Which of 13 crystals that contain manganese had a minimum optical phonon frequency of 56.52 cm⁻¹, to within 6.00 cm⁻¹, was determined by calculating one candidate at a time with MACE-MPA-0 in MACE.

The following table gives the bulk modulus of the candidates, as found in earlier calculations.

```json
[
  {"candidate": "MnFeB2", "structure": "I-4m2", "bulk modulus (GPa)": 251.3},
  {"candidate": "MnCoTeSe", "structure": "P3m1", "bulk modulus (GPa)": 63.1},
  {"candidate": "Mn2PtRuSb2", "structure": "Pmn2_1", "bulk modulus (GPa)": 70.2},
  {"candidate": "Mn4TeSe3", "structure": "Pmm2", "bulk modulus (GPa)": 49.1},
  {"candidate": "Mn2FeNi12Pt", "structure": "Pmmm", "bulk modulus (GPa)": 194.2},
  {"candidate": "Mn3Cu5Ag2", "structure": "P4/mmm", "bulk modulus (GPa)": 103.8},
  {"candidate": "Mn3CdSe4", "structure": "P3m1", "bulk modulus (GPa)": 42.1},
  {"candidate": "MnW3", "structure": "Pm-3n", "bulk modulus (GPa)": 124.7},
  {"candidate": "MnFeCoPt", "structure": "P4mm", "bulk modulus (GPa)": 183.1},
  {"candidate": "VMnP2", "structure": "P-3m1", "bulk modulus (GPa)": 154.7},
  {"candidate": "MnFeB2", "structure": "P2_1/m", "bulk modulus (GPa)": 226.1},
  {"candidate": "MnMoB2", "structure": "I-4m2", "bulk modulus (GPa)": 280.4},
  {"candidate": "Na2MnSnTe4", "structure": "Cm", "bulk modulus (GPa)": 25.5}
]
```

The choice of candidates followed earlier results for crystals that contain manganese, in which a higher bulk modulus mostly came with a higher minimum optical phonon frequency. The search started with MnFeB2 (P2_1/m), for which the result was 189.62 cm⁻¹. Since the value was above the target, the search moved to a lower bulk modulus with MnCoTeSe, at 63.1 GPa, which gave 103.27 cm⁻¹. A result that high called for a lower bulk modulus. The next candidate, Na2MnSnTe4, with a bulk modulus of 25.5 GPa, gave 33.36 cm⁻¹. A linear estimate from the last two results placed the target near a bulk modulus of 38.0 GPa. The closest remaining candidate was Mn3CdSe4, at 42.1 GPa, which gave 30.45 cm⁻¹. The result for Mn3CdSe4 moved away from the target, against the rule of thumb, so the bulk modulus was not all that counted. The search went on. A result that low called for a higher bulk modulus. The next candidate, Mn4TeSe3, with a bulk modulus of 49.1 GPa, gave 55.88 cm⁻¹. The result matched the target of 56.52 cm⁻¹ within the tolerance, so this crystal was the one sought.